The question is which of 15 crystals that contain phosphorus has a band gap of 0.83 eV, within 0.06 eV. The band gap is calculated for one candidate at a time with LDA in VASP.

Earlier calculations give the volume per atom of each candidate. The table lists these values.

<table>
<tr><th>candidate</th><th>structure</th><th>volume per atom (Å³)</th></tr>
<tr><td>AlP</td><td>wurtzite</td><td>20.07</td></tr>
<tr><td>InP3</td><td>R-3m</td><td>19.13</td></tr>
<tr><td>GaInP2</td><td>Cm</td><td>22.02</td></tr>
<tr><td>InP</td><td>rock salt</td><td>19.92</td></tr>
<tr><td>YPd2P2</td><td>I4/mmm</td><td>15.71</td></tr>
<tr><td>AlP</td><td>zinc blende</td><td>20.21</td></tr>
<tr><td>ZrP2</td><td>Pnma</td><td>15.96</td></tr>
<tr><td>GaP</td><td>rock salt</td><td>16.10</td></tr>
<tr><td>BP</td><td>rock salt</td><td>9.70</td></tr>
<tr><td>GaP</td><td>wurtzite</td><td>19.61</td></tr>
<tr><td>ZnGeP2</td><td>I-42d</td><td>19.22</td></tr>
<tr><td>Ca3AsP</td><td>Pm-3m</td><td>28.28</td></tr>
<tr><td>LaRuPO</td><td>P4/nmm</td><td>16.52</td></tr>
<tr><td>ZnSnP2</td><td>I-42d</td><td>21.73</td></tr>
<tr><td>BP</td><td>P6_3/mmc</td><td>17.22</td></tr>
</table>

For crystals that contain phosphorus, the volume per atom and the band gap tend to rise together. A larger volume per atom usually means a larger band gap. The search uses this pattern.

Candidate one is BP (P6_3/mmc). The calculated value is 0.59 eV. The value is too low. The search moves to a larger volume per atom. For InP3, with 19.13 Å³, the result is 0.00 eV. The step to InP3 went the wrong way. The rule of thumb does not always hold. The volume per atom is one factor among others. A result that is too low calls for a larger volume per atom. The candidate GaInP2 has 22.02 Å³. It yields 1.05 eV. If the last two results are joined by a straight line, the target corresponds to a volume per atom of roughly 21.41 Å³. Among those not yet calculated, ZnSnP2 (21.73 Å³) is nearest, and the result is 0.84 eV. The calculation for ZnSnP2 gives 0.84 eV. That meets the target of 0.83 eV. The search took four runs.